We want the share of Ca replaced by Sr at which the shear modulus of Ca3SbN (Pm-3m) reaches 43.64 GPa, within 0.60 GPa, and we find it with PBEsol calculations in VASP. The settings we can actually compute are 0, 33.3, 66.7 and 100 %, and that is the full list.

Running first at 0 %, we get 53.12 GPa.

Starting at an end of the range, we get a value that is too high. That leaves one direction to search in. 66.7 % comes next and gives 43.71 GPa.

We now hit 43.64 GPa within the tolerance, which finishes the search after two runs.